This section follows a search through 9 crystals of two elements for a density of 6.2 g/cm³, with a tolerance of 0.3 g/cm³, where each candidate was calculated in turn with r2SCAN+SOC in the unnamed code. Known values of the mean atomic mass for all candidates are collected in the following table.

| candidate | mean atomic mass (u) |
|---|---|
| SnO2 (Pbca) | 50.2 |
| AlRu5 (P-62m) | 88.7 |
| ZrO2 (Pbca) | 41.1 |
| Ni3Sn (P6_3/mmc) | 73.7 |
| AgPd (Pmmn) | 107.1 |
| Ti2N (CdI2 type) | 36.6 |
| TaV (CsCl type) | 115.9 |
| W3N (P6_322) | 141.4 |
| WP2 (C2/m) | 81.9 |

The choice of candidates was guided by a trend seen earlier for crystals of two elements: where the mean atomic mass is higher, the density is mostly higher as well.

The first candidate is Ni3Sn, whose density comes out as 9.8 g/cm³. The value is too high, which points to a crystal with a lower mean atomic mass, and Ti2N, whose mean atomic mass is 36.6 u, yields 4.9 g/cm³. A linear estimate from the two latest results places the target near a mean atomic mass of 46.4 u, so SnO2, whose mean atomic mass of 50.2 u is the closest among those remaining, is next. It gives 6.6 g/cm³. A straight line through the last two results puts the target at a mean atomic mass of about 47.0 u. Of the candidates left, ZrO2 comes nearest, at 41.1 u, and it gives 5.1 g/cm³. After four runs, the search closes without finding the crystal. The rule that guided it, applied to the values obtained, calls for a mean atomic mass from 41.1 u to 50.2 u, but no remaining candidate has a mean atomic mass in that range. The closest value came from SnO2, which gave 6.6 g/cm³.